Which pressure gives Ca2TaBiO6 (I4/m) a lattice parameter a of 5.771 Å, to within 0.008 Å? This is determined by calculations with PBE in VASP. The available settings are 0, 2.5, 5 and 10 GPa, and runs at any other setting are not possible.

Run 1, at 0 GPa: 5.839 Å. The result so far is too high, and pressure usually shortens the lattice parameters. This points to 5 GPa. Result: 5.753 Å. The target is bracketed by 0 GPa and 5 GPa. Running at 2.5 GPa, in between, gives 5.794 Å. The search ends without a match. Interpolating linearly between 2.5 GPa and 5 GPa puts 5.771 Å near 3.9 GPa, but no available setting lies there. 5 GPa comes closest, at 5.753 Å.